### Finding a crystal with a wanted volume per atom among crystals that contain cadmium

Among 12 crystals that contain cadmium, I looked for one with a volume per atom of 14.58 Å³, within 0.80 Å³, calculating the volume per atom with PBE in VASP 6.6.1 for one candidate at a time. The table below lists the mean atomic mass of each candidate, which was known beforehand:

| candidate | structure | mean atomic mass (u) |
|---|---|---|
| Be3CdS2 | P6/mmm | 34 |
| Na2Cd | cubic Laves | 53 |
| CdI | zinc blende | 120 |
| Mg3CdTe2 | P6/mmm | 73 |
| InCdS3O4 | P-43m | 43 |
| ZnCd4S | P-6m2 | 91 |
| Mg2CdSe3 | P1 | 66 |
| Be2Cd2O | P4/mmm | 52 |
| MgCdF4 | P-6m2 | 35 |
| Cd3Se2 | P-3m1 | 99 |
| YMg2CdSe | I4/mcm | 66 |
| Cd2Se5 | P-3m1 | 89 |

Earlier results for crystals that contain cadmium show that those with a higher mean atomic mass mostly have a larger volume per atom. I used this to guide the choice of candidates.

The search began with InCdS3O4, which gave 17.33 Å³. The result being too high, the next candidate was MgCdF4, which has a lower mean atomic mass (35 u). It gave 13.94 Å³. This is the crystal I was looking for, so the search ends here.